Exercise: which of 10 crystals that contain mercury has a maximum zone-centre phonon frequency without LO shift of 277.66 cm⁻¹, within 7.00 cm⁻¹? The maximum zone-centre phonon frequency without LO shift is calculated with SevenNet-l3i5+D3(BJ) in SevenNet 0.13.0, one candidate at a time. Each candidate's bulk modulus is known from earlier calculations and is shown in the table.

| candidate | structure | bulk modulus (GPa) |
|---|---|---|
| BaHgAsF | P4/nmm | 50.00 |
| Zn2Cd5HgSe8 | P3m1 | 51.27 |
| Cd3Hg4Se3S4 | R3m | 53.08 |
| Cd7HgSe2S6 | Cm | 55.50 |
| ZnHgTeSe | R3m | 48.07 |
| ZnHg5S6 | Pm | 57.61 |
| MgZn3HgS5 | R3m | 67.54 |
| Mg7HgSe2S6 | Cm | 55.77 |
| Zn3CdHg2Se6 | Cm | 54.25 |
| MgCd2HgSe4 | Cm | 48.13 |

For crystals that contain mercury, earlier results link the two properties: a higher bulk modulus mostly comes with a higher maximum zone-centre phonon frequency without LO shift. This tells us which candidate to try.

The first candidate is MgZn3HgS5. Its maximum zone-centre phonon frequency without LO shift comes out as 381.23 cm⁻¹. The value exceeds the target. Next is ZnHg5S6, with a lower bulk modulus, namely 57.61 GPa. The calculation gives 301.77 cm⁻¹. The last two results define a straight line. On it, the target falls at a bulk modulus of about 54.60 GPa. Zn3CdHg2Se6 comes closest, with 54.25 GPa, and gives 211.40 cm⁻¹. A linear estimate from the last two results gives a bulk modulus of about 56.71 GPa. Among the crystals left, Mg7HgSe2S6 is nearest, at 55.77 GPa. There we get 381.17 cm⁻¹. Fit a straight line to the last two results. The target then lies at a bulk modulus of roughly 54.84 GPa. So we take Cd7HgSe2S6, whose bulk modulus is 55.50 GPa. It gives 277.67 cm⁻¹. This is the crystal sought. We found it after five runs.